We look for the share of Pd replaced by Au at which Pd (fcc) has a maximum zone-centre vibration frequency of 227.48 cm⁻¹, within 4.00 cm⁻¹. The runs use PBEsol in VASP 6.6.1. Calculations exist for 0, 25, 50, 75 and 100 % and for no other settings.

We start at 50 %. The result is 194.35 cm⁻¹. That is too low. We need a second point to see the trend and choose 0 %. The result is 226.68 cm⁻¹. The value is close enough. The search ends after two runs.